**On the biaxial strain in the (001) plane required for a specified band gap in Na3SbSe4 (I-43m)**

This section seeks the biaxial strain in the (001) plane for which Na3SbSe4 (I-43m) attains a band gap of 1.45 eV, allowing a deviation of 0.01 eV. The band gap is calculated with MS2 using GPAW. The crystal structures used in these calculations had previously been relaxed with PBE. Runs were possible at -2.4, -1.2, 0, +1.2 and +2.4 % only, and the discussion below is confined to these settings.

At 0 %, the initial calculation yields a value of 1.42 eV. The value lies below the target. To establish the direction of the dependence, the calculation is repeated at +2.4 %, where the result is 1.45 eV. The result agrees with the target of 1.45 eV to within the tolerance, so no further runs are required.